Setting biaxial strain in the (100) plane so that NaVO2 (C2/m) has the wanted mean nearest-neighbour distance

r2SCAN+rVV10 calculations in VASP are used to find the biaxial strain in the (100) plane at which NaVO2 (C2/m) has a mean nearest-neighbour distance of 2.0982 Å, to within 0.0010 Å. Runs are limited to 0, +0.8, +1.6 and +2.4 %.

Initial setting +1.6 % gives 2.1038 Å. The value so far is too high. Since stretching a crystal usually moves its atoms apart, the next setting is +0.8 %, which gives 2.0976 Å. That is near enough to 2.0982 Å, so the search ends after two runs. Interpolated, the setting for exactly 2.0982 Å is about +0.877 %.